## Crystals that contain silicon: looking for a chosen minimum direct gap

Using PBE in VASP, we go through 9 crystals that contain silicon one by one, looking for a minimum direct gap of 5.807 eV within 0.200 eV. The mean atomic mass of each candidate is known beforehand and is shown below.

| candidate | mean atomic mass (u) |
|---|---|
| SiPbC2 (I-42d) | 65 |
| Si5Ge2 (Imma) | 41 |
| SiCO4 (F-43m) | 17 |
| ZrSi3O8 (P3) | 25 |
| ZrSiO4 (P-4m2) | 31 |
| Li2CdSiSe4 (I-4) | 59 |
| HfSi2PbO8 (I-4m2) | 47 |
| ZrSi3O8 (P3m1) | 25 |
| SiO2 (P4_12_12) | 20 |

Among crystals that contain silicon, a higher mean atomic mass has mostly gone with a smaller minimum direct gap in earlier results. We use that to guide the choice.

The first candidate is Li2CdSiSe4, and its minimum direct gap comes out as 2.396 eV. Too low a value calls for a lower mean atomic mass. The candidate ZrSiO4, with 31 u, is calculated next and gives 2.322 eV. The result for ZrSiO4 moved away from the target, against the rule of thumb, so the mean atomic mass is clearly not all that counts. We carry on with the search. A crystal with a lower mean atomic mass was required, since the result was too low. For SiCO4, with 17 u, the calculation yielded 5.783 eV. This is the crystal we were looking for, so the search stops here.